## Finding a crystal with a set effective hole mass among crystals of two elements

Goal: find among 14 crystals of two elements a crystal whose effective hole mass is 1.034 mₑ, within 0.060 mₑ. Each candidate was calculated separately with r2SCAN+rVV10 in VASP.

Earlier calculations had given the band gap for every candidate, as shown in the following table.

```
candidate     structure  band gap (eV)
HfS2           P4_2/nmc            1.0
CdCl2             P-4m2            3.3
BeTe        zinc blende            2.3
SnS                Pnma            1.0
MoO3               Pnma            2.3
B2Se3              R-3c            1.2
SnO                Cmce            1.6
Si11C                C2            0.5
SnCl2              Pnma            3.3
Mg2Ge      antifluorite            0.4
TiO2               Pbcn            3.0
Sc2Se3             Pnma            0.5
NaN3               R-3m            4.4
HfS3             P2_1/m            1.4
```

Among crystals of two elements, a larger band gap had mostly gone with a larger effective hole mass in earlier results, and we chose candidates accordingly.

A first calculation for SnS gave 0.378 mₑ.

The value was below the target. We moved to a larger band gap and took BeTe (2.3 eV), which gave 0.282 mₑ.

This went the wrong way for BeTe, contrary to the rule of thumb. Clearly the band gap did not account for everything, and the search continued. Since the result was too low, we chose NaN3, with a larger band gap (4.4 eV). Its result was 2.054 mₑ.

The value was above the target. We moved to a smaller band gap and took TiO2 (3.0 eV), which gave 1.074 mₑ.

That matched the target of 1.034 mₑ, and no further crystals were checked.